At which pressure does the band gap of Li2Se (antifluorite) reach 4.167 eV, within 0.009 eV? Calculations with G0W0@PBEsol in VASP 6.6.1 answer this. The structures used here come from an earlier relaxation with PBEsol. Values are available at 0, 2, 4, 6 and 8 GPa. Other settings have no entries.

The first run, at 0 GPa, gives 4.355 eV.

At the end setting of the first run, the value was too high. So the search can only move one way. 4 GPa comes next, with a result of 4.262 eV.

Drawing a straight line through the last two results puts the target near 8.1 GPa. The closest setting we can use is 8 GPa. The result is 4.166 eV.

Result: 8 GPa, with 4.166 eV. This meets the target. The search used three runs.